Matching a required mean nearest-neighbour distance of GaN (wurtzite) through the strain along [1-100] under uniaxial stress

For GaN (wurtzite), the strain along [1-100] under uniaxial stress was varied to bring the mean nearest-neighbour distance to 1.977 Å, within 0.001 Å. Each run was a PBE calculation in VASP 6.6.1. The only settings at which runs could be carried out were -3, -1.5, 0, +1.5 and +3 %.

At 0 %, the first calculation gave 1.968 Å.

At this point the value was too low. From physics, stretching a crystal usually moves its atoms apart. Following this, +1.5 % was run next and gave 1.972 Å.

A straight line through the last two runs reached the target at about +3.4 %. The nearest available setting was +3 %, which gave 1.977 Å.

This result was close enough to the target of 1.977 Å, and the search was stopped after three runs.

All the runs described above are listed in the table below, in the order in which they were carried out.

```
strain (%)  mean nearest-neighbour distance (Å)
0                                         1.968
1.5                                       1.972
3                                         1.977
```